The question is which of 8 crystals of four elements has a minimum direct gap of 0.674 eV. A tolerance of 0.100 eV is allowed. Each candidate is calculated one at a time with HSE06 in VASP 6.6.1. The structures used here come from a relaxation with PBEsol. For every candidate, the mean atomic mass is already known. It is listed below.

```
candidate          mean atomic mass (u)
Mg3ZnSn2O8 (R-3m)                  36.0
B3BiSbAs (P3m1)                    73.0
ZnHgTeSe (P3m1)                   118.1
Sr2VInO6 (Fm-3m)                   43.7
ScGa2InO6 (P-3m1)                  39.5
Al3GaAs2P2 (P3m1)                  45.3
Cd4PbTe4Se (R3m)                  124.6
ZrHfPb2O6 (P4mm)                   78.0
```

We limit the rule to crystals of four elements. For these, earlier results show that a higher mean atomic mass mostly means a smaller minimum direct gap. The next candidate is chosen accordingly.

We start with Mg3ZnSn2O8. The result is 3.061 eV. This is too high. So a crystal with a higher mean atomic mass comes next. That is ZnHgTeSe, with a mean atomic mass of 118.1 u. It gives 0.663 eV. 0.663 eV is close enough to 0.674 eV. So ZnHgTeSe is the answer, found after two runs.